**Matching a target Debye temperature within crystals with the zinc-blende structure**

The target is a Debye temperature of 385.7 K, within 9.0 K, among 10 crystals with the zinc-blende structure. We evaluate the candidates singly with WC in SIESTA. From earlier calculations, the volume per atom of each candidate is known:

\begin{tabular}{lr}
\hline
candidate & volume per atom (Å³) \\
\hline
InAs & 28.725 \\
CdTe & 34.403 \\
GaAs & 23.218 \\
AlAs & 23.287 \\
InP & 25.887 \\
SiGe & 21.767 \\
BAs & 13.924 \\
ZnO & 11.823 \\
GeSn & 29.223 \\
InN & 15.890 \\
\hline
\end{tabular}

The search draws on earlier results for crystals with the zinc-blende structure, in which the Debye temperature is mostly lower where the volume per atom is larger.

1. GeSn comes first and gives 253.7 K.
2. The result falls short of the target. We therefore pick SiGe, whose volume per atom is smaller at 21.767 Å³, and obtain 456.7 K.
3. A linear estimate from the last two results suggests a volume per atom of about 24.375 Å³. Among those left, AlAs is closest with 23.287 Å³. Its result is 381.7 K.

The search therefore ends with this crystal after three runs.